Search among 10 crystals that contain antimony for a shear modulus of 69.0 GPa, within 1.0 GPa. Method: LDA in VASP, one candidate per run.

Earlier calculations give the following values of mean nearest-neighbour distance for the candidates.

| candidate | structure | mean nearest-neighbour distance (Å) |
|---|---|---|
| Ga3InSbP3 | R3m | 2.42 |
| Al3Sb2As | I-4m2 | 2.56 |
| AlBSbN | R3m | 1.83 |
| GaAlSb2 | P3m1 | 2.63 |
| Ga4SbAs3 | P-43m | 2.47 |
| Ga2In2SbAs3 | Amm2 | 2.52 |
| GaBSbP | P3m1 | 2.13 |
| Ga5SbAs2P2 | I-4m2 | 2.41 |
| AlGaIn2Sb3As | Pmm2 | 2.61 |
| AlSb | zinc blende | 2.65 |

The choice relies on earlier results for crystals that contain antimony: where the mean nearest-neighbour distance is larger, the shear modulus is mostly lower.

Starting with Al3Sb2As, the calculation gives 32.4 GPa.

That is too low. Next comes a crystal with a smaller mean nearest-neighbour distance: GaBSbP, at 2.13 Å. It gives 68.5 GPa.

This crystal satisfies the search for 69.0 GPa. Total: two runs.